### Crystals that contain barium: screening for a given formation energy

Which of these 8 crystals that contain barium has a formation energy of -2.085 eV/atom, within 0.050 eV/atom? I calculated the formation energy with HSE06 in VASP 6.6.1, one candidate at a time.

Earlier calculations already give the volume per atom for all candidates. Here they are:

```
candidate            volume per atom (Å³)
Ba2LuRuO6 (Fm-3m)                  14.194
Ba3CdO4 (Amm2)                     20.065
Ba2HfTiO6 (Fm-3m)                  13.423
BaBiO3 (R-3)                       16.442
BaCa2PbBiSbS (I4mm)                34.316
Ba2Ca2BiAsS (I4mm)                 34.337
BaTiSe3 (P4mm)                     25.797
BaZnO2 (R-3m)                      22.320
```

Among crystals that contain barium, a larger volume per atom has mostly gone with a higher formation energy in earlier results, so I let that guide which candidate to try. For Ba2Ca2BiAsS, the first one I calculated, the formation energy is -1.462 eV/atom. Above the target, so I went to a smaller volume per atom. BaTiSe3 (25.797 Å³) gives -1.600 eV/atom. That is too high, so next is a crystal with a smaller volume per atom: Ba3CdO4, with 20.065 Å³. It gives -2.157 eV/atom. Drawing a straight line through the last two results points to a volume per atom near 20.806 Å³. I ran BaZnO2, with 22.320 Å³, and got -2.009 eV/atom. After four runs, the search ends without a match. Going by the results so far and the rule I used to pick candidates, the crystal I am after should have a volume per atom between 20.065 Å³ and 22.320 Å³, but none of the untried candidates falls in that range. The closest I got was Ba3CdO4, at -2.157 eV/atom.